The question is which of 15 films with (110) faces that contain gold has a maximum atomic spin moment of 3.5 μB, to within 0.1 μB. We answer it with PBEsol calculations in VASP 6.6.1, one candidate at a time. For each candidate, the density of states near the Fermi level is known from earlier calculations and appears in the table below.

| candidate | crystal structure | film | DOS within 0.2 eV of the Fermi level (states/eV per atom) |
|---|---|---|---|
| TiAu(110) | Pmma | 7.3 Å | 1.08 |
| Ni2AgAu(110) | – | 8 Å, Au at the surface | 1.42 |
| TiAg2Au(110) | P4/mmm | 7.1 Å | 0.85 |
| VAu4(110) | I4/m | 9.0 Å | 0.91 |
| Fe2CoAu(110) | Pmmm | 6.4 Å | 1.16 |
| Ti3Au2Pd(110) | – | 7 Å, Pd at the surface | 1.18 |
| Mn2AlAu(110) | Pmmm | 6.7 Å | 0.85 |
| Ni4AuPt(110) | – | 8 Å, Au at the surface | 1.60 |
| NiAuPd2(110) | – | 8 Å, Au at the surface | 1.39 |
| MnAlAu2(110) | Heusler | 6.7 Å | 0.45 |
| NiAu2(110) | – | 9 Å, Ni at the surface | 1.20 |
| Mn2CoAu(110) | P4/mmm | 6.3 Å | 0.74 |
| Ni2AuPt(110) | – | 8 Å, Au at the surface | 1.45 |
| TiCu2Au(110) | P4/mmm | 8.9 Å | 0.89 |
| MnZn2Au(110) | P4/mmm | 7.8 Å | 0.58 |

For films with (110) faces that contain gold, earlier results link a higher density of states near the Fermi level to a smaller maximum atomic spin moment in most cases, which directs the search. We start with VAu4(110), whose maximum atomic spin moment comes out at 2.0 μB. The value falls short of the target, and we choose MnZn2Au(110), whose density of states near the Fermi level is lower at 0.58 states/eV per atom. It gives 3.5 μB. With this result, the search finds the crystal that matches the target of 3.5 μB.